**CaLaPd4Ge4 (C2/m): strain along [010] under uniaxial stress for a specified density**

Task: find the strain along [010] under uniaxial stress at which the density of CaLaPd4Ge4 (C2/m) reaches 7.91 g/cm³, within 0.01 g/cm³. Calculations with PBEsol in GPAW answer this. The answer must come from runs at -1.5, 0, +1.5 and +3 %, since these are the only settings that can be computed.

The search begins at +1.5 %, with a result of 7.86 g/cm³. The value is too low. Since stretching a crystal usually lowers its density, the next run uses -1.5 %, which gives 7.95 g/cm³. A linear estimate from the last two runs puts the target at about -0.2 %. The run at 0 %, the closest setting, gives 7.91 g/cm³. The target is met within the tolerance, which ends the search.